Calculations with PET-MAD-S 1.6 in UPET were used to locate the strain along [001] under uniaxial stress at which the density of LaBO3 (P2_1/m) came to 5.100 g/cm³, within 0.005 g/cm³. Only the settings -2, -1, 0, +1 and +2 % were available for the calculations.

At 0 %, the initial run resulted in 5.130 g/cm³. The next step followed from the fact that stretching a crystal usually lowers its density. Given that the value so far was too high, +2 % was evaluated and produced 5.077 g/cm³. A straight line through the last two runs reached the target at about +1.1 %. The nearest available setting, +1 %, gave 5.099 g/cm³. With this value within the tolerance, the search ended.